Among 13 crystals of two elements I want to find one with a density of 4.057 g/cm³, within 0.400 g/cm³. The density is computed with PBE+D4 in VASP for one candidate after another. For every candidate the mean atomic mass is known in advance, as the following table shows.

| candidate | structure | mean atomic mass (u) |
|---|---|---|
| LiH | rock salt | 4 |
| TiO2 | rutile | 27 |
| Al2O3 | P-6m2 | 20 |
| NaF | rock salt | 21 |
| AgO | CsCl type | 62 |
| SnO2 | Pa-3 | 50 |
| ZnAu | CsCl type | 131 |
| RbBr | rock salt | 83 |
| Li2Se | antifluorite | 31 |
| MoSi2 | I4/mmm | 51 |
| NbTe | WC type | 110 |
| SnSe | rock salt | 99 |
| WF | R3m | 101 |

Earlier results for crystals of two elements show that those with a higher mean atomic mass mostly have a higher density. I use this to guide my choice.

To begin, I calculate AgO and obtain a density of 8.820 g/cm³. That is too high, so I turn to a crystal with a lower mean atomic mass: LiH, at 4 u. It gives 0.855 g/cm³. A straight line through the last two results puts the target at a mean atomic mass of about 27 u. Of the crystals left, TiO2 comes nearest, at 27 u, and it gives 4.222 g/cm³. That meets the target 4.057 g/cm³ within the tolerance, so the search ends with this crystal.